# CoNi2S4 (spinel): solving for the pressure at a wanted lattice parameter a

Calculations with PBEsol in VASP were used to find the pressure at which the lattice parameter a of CoNi2S4 (spinel) is 9.157 Å, within 0.010 Å. The setting can only take the values 0, 4, 8 and 12 GPa.

A first run at 0 GPa yields 9.242 Å. Current result: too high. Pressure usually shortens the lattice parameters, so the correction points one way, and 8 GPa is the next run. It gives 9.090 Å.

The last two runs, joined by a straight line, reach the target at roughly 4.5 GPa. At 4 GPa, the nearest possible setting, the result is 9.162 Å. This meets the target within the tolerance. Total: three runs.